Strain along [0001] under uniaxial stress required for a target maximum zone-centre phonon frequency without LO shift in TeSeO6 (R-3)

Sought: the strain along [0001] under uniaxial stress that gives TeSeO6 (R-3) a maximum zone-centre phonon frequency without LO shift of 774.73 cm⁻¹ ± 1.00 cm⁻¹. Method: r2SCAN. Program: the unnamed code. Calculations are available only at -1.2, 0, +1.2 and +2.4 %.

The search begins at 0 % with a result of 794.23 cm⁻¹.

The value exceeds the target. One run does not show which way to go, so the next is at -1.2 %, giving 802.88 cm⁻¹.

A straight line through the last two results puts the target near +2.7 %. At +2.4 %, the nearest setting available, the value is 774.83 cm⁻¹.

This meets the target within the tolerance. No further runs were made.